Task: find which of 11 crystals with the rock-salt structure has a minimum direct gap of 2.66 eV, within 0.08 eV. The minimum direct gap is calculated for one candidate at a time, with TPSS in VASP. The mean atomic mass of each candidate is already known:

```
candidate  mean atomic mass (u)
SrS                        59.8
BaO                        76.7
NaI                        74.9
SrTe                      107.6
CaTe                       83.8
MgO                        20.2
YbSe                      126.0
CaO                        28.0
SrSe                       83.3
SrO                        51.8
PbTe                      167.4
```

The choice follows a trend seen in earlier results. For crystals with the rock-salt structure, those with a higher mean atomic mass mostly have a smaller minimum direct gap.

Run 1 is SrTe. The minimum direct gap comes out at 2.56 eV. The value falls short. A crystal with a lower mean atomic mass should help. CaTe, at 83.8 u, gives 2.72 eV. This crystal fits the target 2.66 eV. The search ends here, after two runs.